### Finding the biaxial strain in the (0001) plane that gives ZnO (wurtzite) a target volume per atom

I look for the biaxial strain in the (0001) plane at which the volume per atom of ZnO (wurtzite) comes to 12.113 Å³, within 0.020 Å³, using PBE in GPAW. My calculations cover -2.4, -1.6, -0.8 and 0 % and nothing else.

Starting at 0 %, I get 12.335 Å³. The value so far is too high. Since stretching a crystal usually gives it more volume, I moved to −1.6 %, which gave 12.119 Å³. This is within the tolerance, so I stopped after two runs.